## Which strain along [001] under uniaxial stress brings CoNi3O4 (Cmmm) to the target volume per atom?

The aim is to find the strain along [001] under uniaxial stress at which CoNi3O4 (Cmmm) reaches a volume per atom of 9.61 Å³, to within 0.01 Å³. We use PET-OMat-S calculations, run in UPET. The workflow supports runs at 0, +1, +2 and +3 % and at no other settings.

We start at 0 %, which gives 9.54 Å³.

The value so far is too low. Since stretching a crystal usually gives it more volume, the next setting to try is +2 %, which gave 9.61 Å³.

That falls within the tolerance, which finishes the search after two runs.